# Matching the volume per atom of ZrTi2TaSi4 (Pmmm) to a goal through the pressure

Using PBEsol in Quantum ESPRESSO, we look for the pressure that brings the volume per atom of ZrTi2TaSi4 (Pmmm) to 14.533 Å³, with a tolerance of 0.040 Å³. The available settings are limited to 0, 2, 4, 6 and 8 GPa.

The first calculation is done at 0 GPa. It comes out at 15.318 Å³. Our current value is too high, and pressure lowers the volume per atom. The search therefore moves to 4 GPa, which gives 14.910 Å³.

A linear estimate from the last two runs points to about 7.7 GPa. The nearest setting we can use is 8 GPa, and it gives 14.552 Å³. This is close enough to the target, and no further runs are needed.

The following table gathers every run described so far, listed in the order they were made.

```
pressure (GPa)  volume per atom (Å³)
0                             15.318
4                             14.910
8                             14.552
```